The task was to find which of 8 crystals of space group Amm2 had a mean nearest-neighbour distance of 1.487 Å, within 0.040 Å. The mean nearest-neighbour distance was calculated with r2SCAN+D3(BJ) in VASP for one candidate at a time.

The following table lists the mean atomic mass, already known for each candidate.

| candidate | mean atomic mass (u) |
|---|---|
| Al3InSb2As2 | 73.6 |
| Hg8Te6SeS | 155.1 |
| Al2PN | 24.7 |
| InB5P3N3 | 25.3 |
| B3PN2 | 15.2 |
| B6SbN5 | 21.4 |
| ScNbF8 | 29.0 |
| B6PN5 | 13.8 |

We used a trend seen in earlier results for crystals of space group Amm2: a higher mean atomic mass mostly went with a larger mean nearest-neighbour distance.

ScNbF8 was taken first, and its mean nearest-neighbour distance came out at 1.953 Å. Since the value was too high, the next candidate had a lower mean atomic mass. This was B3PN2, with a mean atomic mass of 15.2 u, and it gave 1.561 Å. That was too high, so a crystal with a lower mean atomic mass came next: B6PN5, whose mean atomic mass was 13.8 u. It gave 1.480 Å. This crystal met the requirement, and no further candidates were checked.